At which biaxial strain in its plane does the mean nearest-neighbour distance of MoS2 (single layer) reach 2.408 Å, within 0.001 Å? We answer this with PBEsol calculations in GPAW. Only the settings -1.2, 0, +1.2 and +2.4 % are available for runs.

At 0 %, the first calculation yields 2.391 Å.

It is known that stretching a crystal usually moves its atoms apart. The value so far is too low, so the next run uses +2.4 %, with a result of 2.408 Å.

The result lies within the tolerance, and the target of 2.408 Å is met after two runs.